Using PBEsol in VASP 6.6.1, we search for the biaxial strain in the (100) plane that gives Zn3CuSn2 (Pmm2) a mean nearest-neighbour distance of 2.5853 Å, within 0.0010 Å. Calculations were possible only at 0, +0.5, +1 and +1.5 %.

The search begins at 0 %, with a result of 2.5783 Å.

The value so far is too low. Since stretching a crystal usually moves its atoms apart, the next setting should lie on the side that corrects this, so we try +0.5 %, which gives 2.5855 Å. The result is within the tolerance, so the search is complete after two runs in total.